**The elastic constant C33 of crystals of space group R-3m compared with a target value**

We look for a crystal with an elastic constant C33 of 270 GPa, allowing 20 GPa, among 11 crystals of space group R-3m. One candidate at a time is calculated with SevenNet-l3i5+D3(BJ) in SevenNet 0.13.0. The following table collects the volume per atom of the candidates from earlier calculations.

| candidate | volume per atom (Å³) |
|---|---|
| Sc4AlN5 | 10.61 |
| Zr3Hf2O10 | 11.01 |
| Cs2CdS2O6 | 18.05 |
| Zn2AlIn3O8 | 12.19 |
| Sc4GaN5 | 10.88 |
| Nb2Mo2O11 | 16.04 |
| ScAuO2 | 13.89 |
| BiSbTeSe2 | 28.94 |
| Sc5Al3N8 | 10.05 |
| ZrSi5N8 | 9.16 |
| Li3AgCl4 | 17.28 |

Earlier data on crystals of space group R-3m show a tendency that helps here. Those with a larger volume per atom mostly have a lower elastic constant C33, and the next candidate is chosen accordingly.

For Sc4GaN5, the first candidate, the calculated elastic constant C33 is 404 GPa. Since the result lies above the target, we turn to a crystal with a larger volume per atom. This is Nb2Mo2O11, at 16.04 Å³, and it gives 30 GPa. A linear estimate through the last two results gives a volume per atom of about 12.73 Å³. Next is Zn2AlIn3O8, with 12.19 Å³, the closest among the remaining candidates. The result is 264 GPa. The search ends with this crystal, after three runs.